The question here is at which volume per atom the pressure of Ga (Pm-3m) reaches -2.2 GPa, within 0.8 GPa, and we answer it with LDA calculations in the unnamed code. The calculations can only be carried out at 15.915, 16.638, 18.808 and 20.046 Å³, so the answer has to come from among these settings.

The first run, at 15.915 Å³, gives 11.1 GPa. Our current value is too high. Physics points the way here: a smaller volume means a higher pressure. Following that, we moved to 16.638 Å³ and obtained 6.5 GPa. A straight line through the last two runs reaches the target at about 18.01 Å³. The nearest available setting is 18.808 Å³, and it gives -2.1 GPa. This is within the tolerance, so 18.808 Å³ is the answer, with a value of -2.1 GPa.